For TaNbAl6 (Cmmm), the maximum zone-centre phonon frequency without LO shift should reach 406.5 cm⁻¹, within 2.0 cm⁻¹. The biaxial strain in the (010) plane needed is found with MACE-MPA-0 in MACE. The choice is limited to -2.25, -1.5, -0.75 and 0 %, since runs are possible only there.

At 0 %, the first run gives 375.9 cm⁻¹. Too low at the end of the range: the first run leaves only one side to search. Running -0.75 % next gives 390.6 cm⁻¹. By a straight line through the last two points the target lies at about -1.56 %. The run at -1.5 %, nearest to it, gives 405.2 cm⁻¹. The result is within the tolerance, and no further run is needed.